Among 17 crystals that contain gallium, a crystal is sought whose band gap equals 3.46 eV to within 0.10 eV. Candidates are calculated one after the other with r2SCAN in the unnamed code. The mean nearest-neighbour distance of each candidate is known from earlier calculations and is listed below.

| candidate | structure | mean nearest-neighbour distance (Å) |
|---|---|---|
| Al2GaInSb4 | P3m1 | 2.69 |
| GaIn2AsP2 | Cm | 2.49 |
| Ga3Te4 | Fd-3m | 2.73 |
| Al2GaB3P6 | P3m1 | 2.10 |
| GaIn5N6 | P31m | 2.07 |
| LiAlGa | P6_3/mmc | 2.66 |
| Ga3InB2P6 | C2 | 2.13 |
| Sc4GaInN6 | Cmmm | 2.20 |
| Al2GaP3 | Cmc2_1 | 2.37 |
| AlGaIn2O6 | P-6m2 | 1.96 |
| GaAgSnS4 | I-4 | 2.34 |
| Ga8Sb7P | F-43m | 2.57 |
| Sc4AlGaIn4N10 | Pm | 2.22 |
| Y3Ga8 | Immm | 2.64 |
| AlGaCu2Se2O2 | C2 | 2.07 |
| GaAlN2 | Pmn2_1 | 1.90 |
| Ti2GaPt2Sb | I-42d | 2.59 |

Among crystals that contain gallium, a larger mean nearest-neighbour distance has mostly gone with a smaller band gap in earlier results, and the search makes use of this. The first candidate is Sc4AlGaIn4N10, whose band gap comes out as 2.18 eV. With the value too low, GaAlN2 is chosen next for its smaller mean nearest-neighbour distance of 1.90 Å. Its result is 3.45 eV. The result matches the target of 3.46 eV, so this is the crystal that was looked for.